### Maximum zone-centre phonon frequency without LO shift across a set of crystals of space group P4/mmm that contain platinum

Which of 11 crystals of space group P4/mmm that contain platinum has a maximum zone-centre phonon frequency without LO shift of 239 cm⁻¹, within 5 cm⁻¹? The maximum zone-centre phonon frequency without LO shift is calculated with PBE in VASP 6.6.1, one candidate at a time. The following table gives each candidate with its mean nearest-neighbour distance, taken from earlier calculations.

```
candidate  mean nearest-neighbour distance (Å)
InPt5Pb                                 2.8411
Al3Pt                                   2.7268
LaZnPt2                                 2.8453
Fe3Co2Pt                                2.4934
CoPt                                    2.6629
Y2ZnPt                                  3.0440
MnPt                                    2.7192
NiCu6Pt                                 2.5522
Fe3Pd2Pt                                2.6870
ZnPt6Sn                                 2.7929
Al4CuPt                                 2.5448
```

Among crystals of space group P4/mmm that contain platinum, a larger mean nearest-neighbour distance has mostly gone with a lower maximum zone-centre phonon frequency without LO shift in earlier results, and the search uses this as a guide. A first calculation for Al4CuPt gives 332 cm⁻¹. This is too high, so a crystal with a larger mean nearest-neighbour distance is next: ZnPt6Sn, with a mean nearest-neighbour distance of 2.7929 Å. It gives 179 cm⁻¹. A linear estimate from the last two results places the target near a mean nearest-neighbour distance of 2.6956 Å. The closest remaining candidate is Fe3Pd2Pt, at 2.6870 Å, with 242 cm⁻¹. With a result inside the tolerance, this is the crystal sought, found after three runs.